Screening crystals that contain germanium by effective hole mass

The task is to find which of 13 crystals that contain germanium comes to an effective hole mass of 0.651 mₑ, allowing 0.090 mₑ. The candidates are calculated with r2SCAN in VASP, one at a time. Before these calculations, the crystal structures were relaxed with PBEsol, which is another method.

For each candidate, the band gap has been calculated before, and the values are given in the table below.

```
candidate   structure  band gap (eV)
Sr4GeBr4        P-43m           0.43
Si5Ge7             Cm           0.45
Si7Ge5           Pmm2           0.65
SiGeSn2O8        Cmmm           2.16
Li4SiGeO6          Cm           4.90
SrTi2GeO6        P4mm           1.56
Hf2ZnGeO6          R3           2.61
Si3Ge7           Imm2           0.71
GeSnN2           Ima2           0.80
ZrHfGeSnO8       Pmmm           1.91
Mg2GeO4        spinel           4.05
Zr2SiGeO8        Pmmm           2.01
Si6GeSnO16       C2/m           4.23
```

Earlier results for crystals that contain germanium show that those with a larger band gap mostly also have a larger effective hole mass. This was used to guide the choice of candidates.

The first candidate is SiGeSn2O8, and its effective hole mass comes out as 1.402 mₑ.

Since the result is above the target, a crystal with a smaller band gap is chosen next. This is GeSnN2, whose band gap is 0.80 eV, and it gives 0.521 mₑ.

Since the result is below the target, a crystal with a larger band gap is chosen next. This is SrTi2GeO6, whose band gap is 1.56 eV, and it gives 0.661 mₑ.

This is within the tolerance of the target, so this crystal is the one that was looked for.